This section determines, by GFN1-xTB calculations in tblite, the biaxial strain in the (10-10) plane for which the density of GaIn2AsP2 (P3m1) is 4.72 g/cm³, within 0.01 g/cm³. Calculations can be carried out only at the following settings: 0, +1, +2 and +3 %.

A first calculation at 0 % gives a value of 4.81 g/cm³.

At this stage the result was too high. It is known that stretching a crystal usually lowers its density. Accordingly, the search moved to +2 %, where the calculated value was 4.71 g/cm³. As this is within the tolerance of the target value, no further runs were made. The search required two runs.